At which biaxial strain in the (001) plane does TiTaVC3 (I4mm) have a strain normal to the plane of -0.65 %? A deviation of up to 0.07 % is accepted. The search uses PET-OMat-S calculations run in UPET. The set of accessible settings is limited to -1.6, -0.8, +0.8 and +1.6 %.

At +0.8 %, the first run gives -0.34 %. The current value is too high. It is known that a crystal that is stretched in a plane usually gets thinner across it. The next setting is chosen on that basis. The run uses +1.6 %. It gives -0.69 %. This value is within the tolerance around the target of -0.65 %. The search is complete after two runs. An exact -0.65 % would follow at roughly +1.509 %, by interpolation between runs.